The question is which strain along [001] under uniaxial stress gives AlCo (CsCl type) a uniaxial stress of 1.97 GPa, with a tolerance of 0.50 GPa. Runs with optB86b-vdW in VASP settle it. Our calculations admit no settings other than -2, -1, +1 and +2 %.

The search opens with a run at -2 %. It yields -5.25 GPa.

So far the value is too low. Given that more stretching needs more tensile stress, the search turns to -1 %, where the calculation yields -2.49 GPa.

From a linear estimate through the last two points, the target lies at about +0.6 %. At +1 %, the closest available setting, the calculation gives 2.13 GPa.

The value falls within the tolerance, which concludes the search.